Biaxial strain in the (001) plane required for a target strain normal to the plane in GaAlN2 (P4/mmm)

To find at which biaxial strain in the (001) plane the strain normal to the plane of GaAlN2 (P4/mmm) comes to -1.38 %, within 0.20 %, we ran calculations with PBEsol in Quantum ESPRESSO 7.5. Calculations can be run only at the following settings: -2.4, -1.2, +1.2 and +2.4 %.

Starting at +2.4 %, the calculation gives -1.92 %.

With the result too low, the choice of the next setting follows from the fact that a crystal that is stretched in a plane usually gets thinner across it. Running -1.2 % gives 1.06 %.

Drawing a straight line through the last two results gives about +1.7 % for the target. The closest setting that can be run is +1.2 %. It gives -0.99 %.

The target of -1.38 % falls between the results of neighbouring settings +1.2 % and +2.4 %. Neither of these is within the tolerance, and there is no setting in between, so the search stops here. The closer of the two is +1.2 %, with -0.99 %. On a straight line between the two results, -1.38 % would be reached at about +1.7 %.